## Zn5NiO6 (P3m1): the biaxial strain in the (0001) plane that gives a chosen mean nearest-neighbour distance

Search over biaxial strain in the (0001) plane for Zn5NiO6 (P3m1). Target mean nearest-neighbour distance: 1.964 Å within 0.001 Å. Each run is a rigid-ion Morse calculation in LAMMPS 22 Jul 2025. Calculations can be done for -2, -1, 0, +1 and +2 % and for no other settings.

Starting point: +1 %. Result: 1.969 Å. Current value: too high. Since stretching a crystal usually moves its atoms apart, the search moves toward −1 %. The run at −1 % gives 1.957 Å.

The last two points on a straight line give about +0.2 % for the target. The run goes to 0 %, the nearest option, and gives 1.964 Å. This is close enough. The search is complete after three runs.